### A crystal with a prescribed maximum atomic spin moment from among crystals that contain hafnium

The question here is which of 9 crystals that contain hafnium has a maximum atomic spin moment of 1.06 μB, to within 0.01 μB. I calculated the maximum atomic spin moment of the candidates one after another with PBE+D3(BJ), using GPAW. Table 1 lists the mean nearest-neighbour distance of each candidate, taken from earlier calculations.

| candidate | structure | mean nearest-neighbour distance (Å) |
|---|---|---|
| Hf3V2Te10 | P-3m1 | 2.798 |
| HfVSe4 | C2/m | 2.554 |
| HfTaVSe6 | P3m1 | 2.585 |
| Hf3V2Se8S2 | P3m1 | 2.567 |
| Hf3VS8 | P2/m | 2.481 |
| Zr2HfVSe8 | C2/m | 2.594 |
| HfV4Se5S5 | P3m1 | 2.443 |
| Hf3V2Te4Se6 | P3m1 | 2.663 |
| HfVSe3S | P3m1 | 2.540 |

The choice of candidates was guided by earlier results for crystals that contain hafnium, in which a larger mean nearest-neighbour distance was mostly accompanied by a larger maximum atomic spin moment. The first candidate was Hf3V2Se8S2, for which I obtained a maximum atomic spin moment of 1.22 μB. That is too high. Moving to a smaller mean nearest-neighbour distance, I calculated HfV4Se5S5, whose mean nearest-neighbour distance is 2.443 Å, and found 0.98 μB. A linear estimate from the last two results places the target near a mean nearest-neighbour distance of 2.484 Å. The nearest remaining candidate is Hf3VS8, with 2.481 Å, which gave 1.06 μB. This matches the target of 1.06 μB within the tolerance, so the search ended here after three runs.